The search looks among 14 crystals of three elements for one with an effective hole mass of 1.2 mₑ, within 0.1 mₑ. Each candidate is calculated in turn with r2SCAN+rVV10 in the unnamed code. The following table shows the minimum direct gap for each candidate, taken from earlier calculations.

| candidate | structure | minimum direct gap (eV) |
|---|---|---|
| TiAsCl | P3m1 | 1.2 |
| SiPbN2 | P3m1 | 1.7 |
| W3Te5Se | Cm | 1.1 |
| Th2SeS5 | Pm | 2.2 |
| Cs2Sn2O3 | R-3m | 1.1 |
| MgSnO2 | P4mm | 2.5 |
| Zn2TeSe | P3m1 | 1.0 |
| Si3SnO8 | P3m1 | 3.9 |
| Cu3AgO2 | R-3m | 1.0 |
| SnSeO4 | Pnma | 3.5 |
| WPbSe4 | I4_1/a | 0.8 |
| SnPb2I6 | P-3m1 | 2.3 |
| SnPBr | P3m1 | 1.4 |
| AlB2N3 | R32 | 2.7 |

For crystals of three elements, earlier results link a larger minimum direct gap with a larger effective hole mass in most cases. The choice of the next candidate followed this rule. SnPBr is calculated first. Its effective hole mass comes out as 0.6 mₑ. The result is below the target. So the next candidate has a larger minimum direct gap: Th2SeS5, at 2.2 eV. It gives 1.2 mₑ. This is the crystal that was looked for. No further crystals were checked.